# Selecting a crystal by effective electron mass from a set of crystals of four elements

Using PBE calculations in VASP, one crystal at a time, we look among 10 crystals of four elements for an effective electron mass of 0.54 mₑ, within 0.02 mₑ. Earlier calculations give the band gap of each candidate, as listed in the table below.

```
candidate   structure  band gap (eV)
CaMgSO           Pmmm           0.50
Si6GeSnO16       C2/m           3.13
Ca8Bi3SbO2       Amm2           0.87
BaZnPF         P4/nmm           0.44
BaSrZr2O6        Imm2           3.46
Pb8Te3Se4S       P3m1           0.99
LiInTl2Cl6      P-3m1           3.56
AlInCu2O4       P-31m           0.91
Ga2In4AsP5         Pm           0.32
BaZr2PbO6        Pmm2           3.32
```

The search is guided by a trend seen in earlier results for crystals of four elements. In these, the ones with a larger band gap mostly have a larger effective electron mass as well. First we calculate LiInTl2Cl6 and obtain an effective electron mass of 0.90 mₑ. We are above the target and therefore move to a smaller band gap. For Pb8Te3Se4S, at 0.99 eV, we find 0.54 mₑ. We have therefore found the crystal we were looking for, after two runs in total.